Matching a required ionisation energy within films that contain bismuth

Among 10 films that contain bismuth, a crystal with an ionisation energy of 5.845 eV (tolerance 0.090 eV) is sought. Candidates are calculated one after the other with LAK using VASP 6.6.1. Prior to these calculations, all structures were relaxed using r2SCAN.

Earlier calculations have given the band gap for every candidate. These values are collected below.

\begin{tabular}{lrrr}
\hline
candidate & crystal structure & film & band gap (eV) \\
\hline
KBiS2(11-20) & R-3m & 8.2 Å & 2.43 \\
TiCoBi(110) & half-Heusler & 6.3 Å & 0.20 \\
Ge2BiSbTe5(010) & Cm & 12.1 Å & 0.69 \\
Al3GaBiAs3(11-20) & R3m & 10.3 Å & 0.76 \\
KMgBi(100) & P4/nmm & 12.2 Å & 0.50 \\
InBiTe2(11-20) & R-3m & 9.0 Å & 0.36 \\
BiSI(010) & Pnma & 6.2 Å & 1.79 \\
Al2InBi2As(010) & Cm & 8.9 Å & 1.03 \\
MgBi2O6(100) & P4\_2/mnm & 9.7 Å & 0.98 \\
Ca2AuBi(110) & Heusler & 10.6 Å & 0.24 \\
\hline
\end{tabular}

Earlier results for films that contain bismuth show that a larger band gap mostly goes with a higher ionisation energy. This is used to guide the choice of candidates.

Starting with TiCoBi(110), the result is 4.202 eV. As the value lies below the target, Al2InBi2As(010) is selected, having a larger band gap of 1.03 eV. It gives 4.596 eV. The value falls short of the target. Next, BiSI(010) is chosen for its larger band gap (1.79 eV), and 5.805 eV is obtained. The target, 5.845 eV, is met by this crystal, which is therefore the one sought.